## Searching arsenic-doped crystals for a chosen substitution energy

We had 14 arsenic-doped crystals and wanted one with a substitution energy of -0.56 eV, give or take 0.10 eV. Each candidate took its own MACE-MPA-0 calculation in MACE, one after the other.

The table below gave the change in volume per atom for every candidate, taken from earlier calculations.

```
candidate     crystal structure                                                               defect  change in volume (%)
Ag2HgSnSe2S2                 C2                                           As-doped, cell of 32 atoms                 0.567
BaTiO3                     Amm2                                           As-doped, cell of 40 atoms                 5.824
WSi2                     P6_222                                           As-doped, cell of 27 atoms                 0.894
LaOs4P12                   Im-3                                           As-doped, cell of 34 atoms                 0.774
Al6Ge5                     R-3c                                           As-doped, cell of 66 atoms                -0.054
BaSeS                        Cc                                           As-doped, cell of 24 atoms                 1.339
ZnS                 zinc blende                                           As-doped, cell of 32 atoms                 1.155
Ag2O                   P4_2/nnm  As-doped, −1.6% biaxial strain in the (001) plane, cell of 24 atoms                 6.072
YSb                   rock salt                                           As-doped, cell of 32 atoms                -1.103
Co3RhSi4                     R3                                           As-doped, cell of 32 atoms                 0.864
GaAlP2                    P-4m2                                           As-doped, cell of 32 atoms                 0.735
Ti2Pt2SiGe                P-4m2                                           As-doped, cell of 24 atoms                 0.026
Ga2Se2S                    Imm2                                           As-doped, cell of 45 atoms                 0.057
Mg3TeSeS                   Imm2                                           As-doped, cell of 30 atoms                 2.113
```

The choice was guided by earlier results for arsenic-doped crystals, where those with a larger change in volume per atom mostly also had a higher substitution energy.

We picked As-doped GaAlP2 to start with, and it came out at 0.21 eV. That was too high, so the next crystal had a smaller change in volume per atom. It was As-doped Al6Ge5, with -0.054 %, and it gave -0.54 eV. So this crystal was the one, and the search ended.